For TaNbP2 (Imm2), the aim was to find the biaxial strain in the (001) plane at which the volume per atom reaches 15.93 Å³, to within 0.02 Å³. The calculations were made with SevenNet-l3i5 in SevenNet. The calculations can only be carried out at -1.6, -0.8, 0, +0.8 and +1.6 %, so the answer is limited to these settings.

I began at 0 %, which gave 16.05 Å³.

It is known that stretching a crystal usually gives it more volume. As the value was too high, the next run used -1.6 %, and the result was 15.81 Å³.

A linear estimate from the last two runs places the target at about -0.80 %. I ran the nearest available setting, -0.8 %, and obtained 15.93 Å³.

With this result the target is met within the tolerance, after three runs.